CdS (zinc blende): which strain along [001] under uniaxial stress gives a transverse strain of -0.760 %, to within 0.080 %? Calculations with Stillinger-Weber in LAMMPS should answer this. Only -3, -1.5, +1.5 and +3 % can be run, and nothing else is available.

The first calculation, at -1.5 %, comes out at 0.399 %. As the value is too high and a crystal that is stretched in one direction usually shrinks across it, the search moves to +1.5 %. This gives -0.375 %.

From a linear estimate the target lies at about +3.0 %. The run at +3 %, as near as is available, gives -0.730 %. This is close enough to -0.760 %, so the search ends here, after three runs.